This part of the data set records a search for the biaxial strain in the (010) plane that brings the electronic permittivity of ZrCl4 (P2/c) to 3.342, to within 0.005, using calculations with PBE+D3(BJ) in VASP. The settings available for runs are -0.75, 0, +0.75 and +1.5 %, and each run uses exactly one of them.

The first run, at 0 %, gives 3.372.

The result is too high, but one run cannot show which way the setting should change, so the next calculation is done at +0.75 %. It gives 3.341.

That result lies close enough to the target of 3.342, and no further runs were needed.

By interpolation between the calculated points, the value would be exactly 3.342 at about +0.726 %.